# Pressure as a handle on the density of FeS2 (Pa-3)

At which pressure does the density of FeS2 (Pa-3) reach 5.63 g/cm³, to within 0.03 g/cm³? We answer this with r2SCAN calculations in the unnamed code. Keep in mind that runs can be done only at -2, 0, 3, 4.5, 5, 7.5, 9, 10, 15 and 22.5 GPa.

Starting at 0 GPa, we get 5.05 g/cm³. The current result is too low. We know that pressure raises the density, so we move to 5 GPa, and the value there is 5.20 g/cm³. A straight line through the two latest results hits the target at about 19.33 GPa. The closest setting is 22.5 GPa, with a result of 5.64 g/cm³. That is close enough to the target of 5.63 g/cm³, and the search stops.

All of the runs mentioned so far are collected below in the order they were made.

| pressure (GPa) | density (g/cm³) |
|---|---|
| 0 | 5.05 |
| 5 | 5.20 |
| 22.5 | 5.64 |